**Determination of the pressure at which Li4MgGeO4 (C2/m) attains a specified lattice parameter a**

The task is to find the pressure at which Li4MgGeO4 (C2/m) has a lattice parameter a of 11.4397 Å, to within 0.0100 Å. The answer is sought through PET-OMat-S calculations in UPET 0.3.1. Calculations are available at the following settings only: 0, 2.5, 5 and 7.5 GPa.

At 0 GPa, the starting point, the result is 11.5259 Å. It is known that pressure usually shortens the lattice parameters. With the current value too high, the appropriate next setting is therefore 5 GPa, giving 11.3878 Å. The straight line through the two most recent results meets the target at about 3.1 GPa. The nearest possible setting is 2.5 GPa, and it gives 11.4457 Å. That result lies within the tolerance, and the search is complete.